We want the share of Mg replaced by Zn at which MgO (rock salt) has a lattice parameter a of 4.2111 Å, to within 0.0030 Å. To find it we run PBEsol in VASP at several settings. The setup allows runs at 0, 25, 50 and 75 % and at nothing in between.

At 25 % the result is 4.2281 Å.

Above target. To learn which way the value moves, we run at 0 % as well and obtain 4.2097 Å. That meets the target of 4.2111 Å within the tolerance, so no further runs are needed.